### Adjusting pressure to reach a specified lattice parameter c in InTlSeS (P4/mmm)

Which pressure gives InTlSeS (P4/mmm) a lattice parameter c of 5.7674 Å, to within 0.0030 Å? This is determined by calculations with PBEsol in SIESTA. Calculations are limited to 0, 0.5, 1 and 2 GPa.

Starting at 0 GPa gives 5.7986 Å.

Pressure usually shortens the lattice parameters. With the value too high, 1 GPa is the next setting, and it yields 5.7678 Å. This matches the target within tolerance. Two runs in total.